## Finding the biaxial strain in the (0001) plane that sets the mean nearest-neighbour distance of Zn2SeS (P3m1)

We look for the biaxial strain in the (0001) plane at which Zn2SeS (P3m1) has a mean nearest-neighbour distance of 2.3766 Å, within 0.0004 Å. The runs use Stillinger-Weber in LAMMPS 22 Jul 2025. Calculations exist for -1.5, -1, -0.5 and 0 % and for no other settings.

At -0.5 %, the first run gives 2.3794 Å. The value so far is too high. Since stretching a crystal usually moves its atoms apart, the next setting is -1.5 %. It gives 2.3737 Å.

From the last two runs, a straight line hits the target at roughly -0.99 %. At -1 %, the closest setting, the result is 2.3768 Å. The result meets the tolerance. We stop here.